Target: a longitudinal speed of sound of 2.874 km/s, within 0.100 km/s, for one of 11 crystals of space group R3m. Calculations are done one at a time with MACE-MPA-0 in MACE 0.3.16.

Known mean nearest-neighbour distance values for the candidates, from earlier calculations:

<table>
<tr><th>candidate</th><th>mean nearest-neighbour distance (Å)</th></tr>
<tr><td>HfTiWC2</td><td>2.1644</td></tr>
<tr><td>DyTlTeSe</td><td>3.0831</td></tr>
<tr><td>LuScO3</td><td>2.0957</td></tr>
<tr><td>Cd4SnTeS4</td><td>2.7971</td></tr>
<tr><td>InBP2</td><td>2.1345</td></tr>
<tr><td>MgAlGa3CdSe8</td><td>2.5902</td></tr>
<tr><td>La2AgIrSb2</td><td>2.7994</td></tr>
<tr><td>Co2Ni2RuSi10</td><td>2.3297</td></tr>
<tr><td>Sc2ZnO4</td><td>2.0513</td></tr>
<tr><td>TaWSiC</td><td>2.2492</td></tr>
<tr><td>CuSeCN</td><td>1.5222</td></tr>
</table>

Choice of candidate uses a trend from earlier results: among crystals of space group R3m, those with a larger mean nearest-neighbour distance mostly have a lower longitudinal speed of sound. Starting with MgAlGa3CdSe8, the longitudinal speed of sound comes out at 4.138 km/s. The result is above target. Next comes DyTlTeSe, whose mean nearest-neighbour distance is larger at 3.0831 Å, and it gives 2.833 km/s. It meets the target of 2.874 km/s. This is the crystal sought.